**Search for a target elastic constant C11 among crystals that contain tellurium**

This section searches 13 crystals that contain tellurium for an elastic constant C11 of 195.34 GPa, with a tolerance of 3.00 GPa. The elastic constant C11 of each candidate is computed in turn with VASP 6.6.1 at the rev-vdW-DF2 level. Values of the volume per atom from earlier calculations are available for the candidates and are summarised below.

| candidate | structure | volume per atom (Å³) |
|---|---|---|
| TaWTe4 | P-6m2 | 26.460 |
| ReTeS | P6_3mc | 20.661 |
| BiSbTe3 | R3m | 33.708 |
| FeCoTe2 | P-4m2 | 21.328 |
| Mg2Ga2Te2S3 | P-3m1 | 24.084 |
| Ga2TeSe | R3m | 27.834 |
| PtTeO | P3m1 | 16.518 |
| ScSiTe3 | P-31m | 30.201 |
| AlSiTe | R-3m | 27.227 |
| MoTe2 | P6_3/mmc | 25.349 |
| ZnSnTe2 | P4mm | 30.735 |
| TeBr2 | rutile | 40.572 |
| Sn2TeSe | P4/mmm | 29.955 |

Earlier results for crystals that contain tellurium show that those with a larger volume per atom mostly have a lower elastic constant C11. This was used to guide the choice.

1. Starting with Mg2Ga2Te2S3, the calculated elastic constant C11 is 87.44 GPa.
2. Because the result is too low, PtTeO is calculated next, as its volume per atom of 16.518 Å³ is smaller. It gives 196.82 GPa.

With this result the search is complete: this crystal is the one required.